## Finding a target Debye temperature among crystals of space group Ama2

I tried to identify which of 12 crystals of space group Ama2 has a Debye temperature matching 588.7 K within 10.0 K. For this I ran PET-OMat-S calculations in UPET, one candidate at a time.

Before calculating anything, I listed the known mean atomic mass of every candidate.

| candidate | mean atomic mass (u) |
|---|---|
| LaZnCo2Ni2 | 73.26 |
| CuAgHgGeSe4 | 95.06 |
| NbV2Zn | 65.04 |
| Mn2FeGe | 59.59 |
| Nb2MnGe | 78.34 |
| NbV2In | 77.40 |
| NbV2Ga | 66.13 |
| CuAgHgGeTe4 | 119.38 |
| MgGePb2N4 | 70.92 |
| CuAgHgGeS4 | 71.61 |
| Al2Ga2SbAs2P | 62.00 |
| ScAl2InN4 | 33.72 |

Among crystals of space group Ama2, a higher mean atomic mass mostly goes with a lower Debye temperature, according to earlier results. This helped me decide which candidate to try.

I started with MgGePb2N4, which gave 263.3 K.

The value was too low. I therefore picked ScAl2InN4, with a lower mean atomic mass of 33.72 u, and got 586.8 K.

I took this crystal as the answer, having made two runs.